### Mean nearest-neighbour distance of BeSe (zinc blende) as a function of pressure

Calculations in VASP with PBE are used here. They should find the pressure at which BeSe (zinc blende) reaches a mean nearest-neighbour distance of 2.154 Å, within 0.005 Å. We may pick from 0, 3, 6 and 12 GPa. No other setting can be run.

The first run, at 3 GPa, gives 2.216 Å. Our value is too high. Because pressure usually brings the atoms closer together, the search moves toward 12 GPa. That run gives 2.152 Å. This is within the tolerance. The search ends. Interpolating between the runs, the value would be exactly 2.154 Å near 11.72 GPa.